## Matching a target Debye temperature among crystals of four elements

Among 11 crystals of four elements, one with a Debye temperature of 158.2 K, within 20.0 K, was sought. Candidates were calculated one after another with SevenNet-l3i5, using SevenNet 0.13.0.

The following table gives the known mean atomic mass of each candidate.

```
candidate,structure,mean atomic mass (u)
Y4NiPt3Sb4,P-43m,124
YInSi2O7,C2,34
CoNiCuGe2,Pm,65
Cs2AgPBr6,P4/mmm,88
Mg3Zn3W2N8,Pm,47
Al3BSb2As2,Pmm2,61
TiTaV2C4,P2/m,47
HfRuPb2O6,C2/m,79
LaZnSbO,P4/nmm,86
MnFe2NiB2,Cmm2,41
Al2Ga2GeO8,C2/m,30
```

For crystals of four elements, earlier results indicated that the Debye temperature was mostly lower where the mean atomic mass was higher. This rule guided the search.

First, Mg3Zn3W2N8 was taken, giving a Debye temperature of 378.6 K.

The value lay above the target, so LaZnSbO, with a higher mean atomic mass (86 u), followed. It gave 192.7 K.

The straight line through the last two points reached the target at a mean atomic mass near 93 u. The next candidate was therefore Cs2AgPBr6, whose mean atomic mass is 88 u. It gave 169.6 K.

This crystal matched the target of 158.2 K, and the search was ended after three runs.